Defect formation energy as a selection criterion for point defects in crystals that contain gold

A defect formation energy of 0.74 eV, within 0.10 eV, is the target of this search among 12 point defects in crystals that contain gold. For each candidate, the defect formation energy is obtained from a separate PBEsol calculation in GPAW.

The following table lists the outward shift of the neighbours of every candidate, as known from earlier calculations.

<table>
<tr><th>candidate</th><th>crystal structure</th><th>defect</th><th>mean outward shift of neighbours (Å)</th></tr>
<tr><td>Na3AuS2</td><td>R-3c</td><td>S vacancy, cell of 23 atoms</td><td>-2.00</td></tr>
<tr><td>LuInAu2</td><td>Heusler</td><td>Lu vacancy, cell of 31 atoms</td><td>-0.33</td></tr>
<tr><td>InAu2Sn2Sb</td><td>P-4m2</td><td>Sb vacancy, cell of 23 atoms</td><td>0.02</td></tr>
<tr><td>MnAuSn</td><td>half-Heusler</td><td>Sn vacancy, cell of 23 atoms</td><td>-0.03</td></tr>
<tr><td>Li4GaAu2As</td><td>R3m</td><td>Au-on-Li antisite (next to 3 As, 4 Au, 3 Ga and 4 Li), cell of 32 atoms</td><td>0.02</td></tr>
<tr><td>Al2Au</td><td>I4/mcm</td><td>Al-on-Au antisite, cell of 24 atoms</td><td>0.01</td></tr>
<tr><td>GaInAu</td><td>half-Heusler</td><td>Ga-on-Au antisite, cell of 24 atoms</td><td>0.03</td></tr>
<tr><td>Li4Au2SiSn</td><td>R3m</td><td>Au vacancy (11-fold site), cell of 31 atoms</td><td>-0.04</td></tr>
<tr><td>Ga2InAu2</td><td>P6_3/mmc</td><td>Au vacancy, cell of 29 atoms</td><td>-0.17</td></tr>
<tr><td>Ca2AuAs</td><td>Immm</td><td>As vacancy, −3% biaxial strain in the (110) plane, cell of 31 atoms</td><td>-0.03</td></tr>
<tr><td>Ga2Au</td><td>antifluorite</td><td>Ga-on-Au antisite, cell of 24 atoms</td><td>0.03</td></tr>
<tr><td>CoAu3</td><td>Cu3Au type</td><td>Co vacancy, cell of 31 atoms</td><td>-0.01</td></tr>
</table>

Among point defects in crystals that contain gold, earlier results show that the defect formation energy is mostly lower where the outward shift of the neighbours is larger. The candidates are chosen with this in mind. For the S vacancy in Na3AuS2, the first candidate, the calculated defect formation energy is 2.75 eV. This result is above the target, so a crystal with a larger outward shift of the neighbours is taken next: the Lu vacancy in LuInAu2, whose outward shift of the neighbours is -0.33 Å. It gives 2.97 eV. Contrary to expectation, the Lu vacancy in LuInAu2 gives a value further from the target. This indicates that the outward shift of the neighbours is not all that counts, and further candidates are considered. A larger outward shift of the neighbours is sought in the next candidate because the last result lies above the target. This leads to the Ga-on-Au antisite in GaInAu, with 0.03 Å, which gives 0.80 eV. This crystal is therefore accepted as the one looked for, and the search is concluded.